We sought the share of C replaced by Si at which the volume per atom of C (P6_3/mmc) reaches 7.789 Å³, within 0.800 Å³. The volume per atom was calculated with PBE in VASP. Only 0, 37.5, 62.5, 87.5 and 100 % are available as settings for the runs.

Starting at 0 %, we obtain 5.709 Å³.

The first run, at one end of the range of settings, gave a value below the target. All remaining settings lay on one side of it. We therefore ran 62.5 % next, which gave 12.376 Å³.

The linear estimate is 19 %. The nearest setting we can use is 37.5 %. It gives 9.467 Å³.

0 % and 37.5 % are adjacent settings, and the target of 7.789 Å³ falls between their results. Neither result lies within the tolerance. The search therefore ends without a match. The nearest result is 9.467 Å³, from 37.5 %. By linear interpolation, the target would be reached near 21 %.